The task: find, among 14 crystals that contain platinum, a crystal whose elastic constant C13 equals 22.30 GPa to within 1.00 GPa. PBE+D3(BJ) calculations in the unnamed code handle one candidate at a time.

The table below lists the formation energy for each candidate, taken from earlier calculations.

```
candidate          formation energy (eV/atom)
ZrPtSe2S2 (P-3m1)                       -0.95
PtSnSe2S2 (P3m1)                        -0.41
PtPbS4 (P-3m1)                          -0.26
PtTeSe (P3m1)                           -0.38
PtMoTe2Se2 (P3m1)                       -0.18
PtSnTe4 (P3m1)                          -0.25
PtS2 (CdI2 type)                        -0.48
Pt2SnS6 (P-3m1)                         -0.49
PtSnS4 (P3m1)                           -0.49
Zr3PtSe8 (P-3m1)                        -1.02
PtTe2 (CdI2 type)                       -0.39
TiPtS4 (P-3m1)                          -0.93
ZrPt3Se8 (P-3m1)                        -0.53
PtW3Se6S2 (P3m1)                        -0.46
```

Among crystals that contain platinum, a higher formation energy mostly goes with a higher elastic constant C13, according to earlier results. This guides our choice of candidates.

A first calculation for PtTe2 yields 46.79 GPa.

That is too high, so we take a crystal with a lower formation energy: Zr3PtSe8, with -1.02 eV/atom. It gives 17.03 GPa.

A straight line through the last two results places the target at a formation energy of about -0.91 eV/atom. Among the remaining candidates, TiPtS4 comes nearest, with -0.93 eV/atom, and gives 19.43 GPa.

That is too low, so we take a crystal with a higher formation energy: ZrPt3Se8, with -0.53 eV/atom. It gives 32.73 GPa.

The search uses four runs in total. Its results and its guiding rule narrow the formation energy down to the range between -0.93 eV/atom and -0.53 eV/atom. The list of untried candidates contains nothing in that range, so we end the search with TiPtS4 as the closest case, at 19.43 GPa.